This page records a search among 14 crystals of three elements for a bulk modulus of 198.40 GPa, within 8.00 GPa. Each candidate is calculated in turn with PBE+D3 in VASP 6.6.1.

For reference, volume per atom is listed below for all candidates, taken from calculations made earlier.

| candidate | structure | volume per atom (Å³) |
|---|---|---|
| CsPbCl3 | cubic perovskite | 36.465 |
| LaHS | P4/nmm | 17.699 |
| Cd2TeS | P-4m2 | 29.769 |
| CsRb3H4 | Pm-3m | 28.358 |
| CsHgCl3 | cubic perovskite | 30.894 |
| CsCaCl3 | cubic perovskite | 31.982 |
| ZnGeN2 | R-3m | 9.655 |
| SiGeSn2 | P-4m2 | 28.716 |
| ZnSiN2 | R-3m | 8.613 |
| CsCuCl3 | cubic perovskite | 24.550 |
| LiAsSe2 | C2/m | 21.200 |
| Al3SbAs2 | I-4m2 | 25.207 |
| Cs3RbH4 | Pm-3m | 31.017 |
| GaInSb2 | P-4m2 | 32.399 |

Among crystals of three elements, a larger volume per atom has mostly been found together with a lower bulk modulus in earlier results. The choice of the next candidate was guided by this. A first calculation for CsCuCl3 yields 37.91 GPa. Too low a value is found, so the search moves to a smaller volume per atom. For ZnSiN2, with 8.613 Å³, 240.56 GPa is obtained. Fitting a straight line to the last two results gives a volume per atom of about 11.929 Å³. So ZnGeN2 is next, at 9.655 Å³. Its result is 198.66 GPa. This crystal matches the target of 198.40 GPa within the tolerance and is taken as the result of the search.